Which biaxial strain in the (0001) plane brings the mean nearest-neighbour distance of CoTe (NiAs type) to a set value?

The task is to find the biaxial strain in the (0001) plane at which CoTe (NiAs type) has a mean nearest-neighbour distance of 2.6062 Å, within 0.0020 Å. Calculations with PBE in the unnamed plane-wave code provide the answer. Only the settings -1.5, -0.75, 0, +0.75 and +1.5 % are available for runs.

You start at +0.75 % and obtain 2.6288 Å.

So far the result is too high. We know that stretching a crystal usually moves its atoms apart. This tells us which side to search, and the next run uses −0.75 %, which gives 2.6075 Å.

That meets the target within the tolerance. The search ends here, after two runs.